Which pressure brings the density of Sb2O5 (P2_1/c) to 6.70 g/cm³, give or take 0.02 g/cm³? The answer comes from SevenNet-0 calculations in SevenNet. No values are stored for settings other than 0, 2.5, 5 and 10 GPa.

First, at 0 GPa: 6.46 g/cm³. The value so far is too low. Since pressure raises the density, the next run uses 2.5 GPa, which gives 6.59 g/cm³. A straight line through the last two runs reaches the target at about 4.6 GPa. The nearest available setting is 5 GPa, which gives 6.71 g/cm³. This is within the tolerance, so the search ends here.